Which of these 11 crystals that contain germanium reaches an effective electron mass of 0.653 mₑ, within 0.010 mₑ? Candidates are calculated singly with GLLB-SC in GPAW. Structures: relaxed with PBE before the calculations reported here.

From earlier calculations, the candidates have the following values of minimum direct gap.

```
candidate  structure  minimum direct gap (eV)
Ge2N2O          Imm2                      4.5
HfSiGeN4          Pm                      3.7
SiGe2PbS5         Cm                      1.9
Si2GeC3       P6_3mc                      4.5
Si3GeO8           C2                      8.1
SiGePb2C4       P3m1                      0.5
SiGeN2O         P2_1                      5.9
Si5Ge3         P-43m                      0.9
Si3GeO8        P-4m2                      8.2
ZnGeH6          Imma                      2.4
SiGeN2O           Cm                      5.6
```

Earlier results for crystals that contain germanium show that a larger minimum direct gap mostly goes with a larger effective electron mass. This guides the choice.

Candidate 1 is SiGe2PbS5, which gives 0.527 mₑ.

Since the value is too low, HfSiGeN4 follows, its minimum direct gap being larger at 3.7 eV. It yields 0.381 mₑ.

With HfSiGeN4, the result departs from the target despite the rule of thumb. Minimum direct gap is therefore not everything, and we proceed. Since the value is too low, Si3GeO8 (P-4m2) follows, its minimum direct gap being larger at 8.2 eV. It yields 0.659 mₑ.

This is the one looked for. It agrees with 0.653 mₑ within the tolerance.